**Biaxial strain in the (001) plane needed for a given minimum direct gap in WMo3O12 (Pm)**

Which biaxial strain in the (001) plane gives WMo3O12 (Pm) a minimum direct gap of 1.835 eV, to within 0.030 eV? LDA runs in SIESTA settle this. The geometries come from a prior relaxation with rVV10. Only the settings -2.4, -1.2, 0, +1.2 and +2.4 % are available for runs.

Starting at 0 %, the result is 2.210 eV. The value is above the target, but one run cannot show the direction. At +2.4 % the result is 2.461 eV.

A linear estimate from the last two runs gives about -3.6 %. The next run uses the nearest setting, -2.4 %, and gives 1.839 eV. With 1.839 eV, the setting -2.4 % meets the target of 1.835 eV.